The lattice parameter c of ReWS4 (P2_1/m) depends on the pressure. Runs with r2SCAN+D3(BJ) in VASP are used to find where it comes to 11.883 Å, within 0.030 Å. Runs can only be done at 0, 1, 2 and 3 GPa. Nothing in between is available.

Starting at 0 GPa, the calculation returns 12.259 Å. The value so far is too high. Since pressure usually shortens the lattice parameters, the next run moves to 2 GPa, which gives 11.874 Å. This meets the tolerance, which ends the search after two runs.